To find the biaxial strain in the (0001) plane at which MgZn3O4 (P3m1) attains a mean nearest-neighbour distance of 1.965 Å, within 0.001 Å, we performed a series of PBEsol calculations with VASP 6.6.1. Since runs are possible only at -3.6, -2.4, -1.2 and 0 %, the answer is restricted to these values.

An initial calculation at 0 % yields 1.973 Å. It is known that stretching a crystal usually moves its atoms apart. As the current result was too high, this pointed to -1.2 % as the next setting, and the run there gave 1.965 Å. This is close enough to the target of 1.965 Å to fall within the tolerance, which ended the search.